The target is a band gap of 2.11 eV for NbInO4 (Cmmm), within 0.01 eV. The corresponding biaxial strain in the (001) plane is located by a sequence of PBEsol calculations in FLEUR. The set of settings at which runs are possible is limited to -1, 0, +1 and +2 %.

The first run, at +2 %, gives 1.91 eV. The search began at an extreme of the available settings. The value obtained there was too low, which leaves only settings on one side. Of these, +1 % is taken next and gives 1.98 eV. A linear estimate from the last two runs gives about −0.9 %. Since −1 % is the nearest available setting, it is used next, yielding 2.11 eV. The result is within the tolerance, so the search is complete after three runs.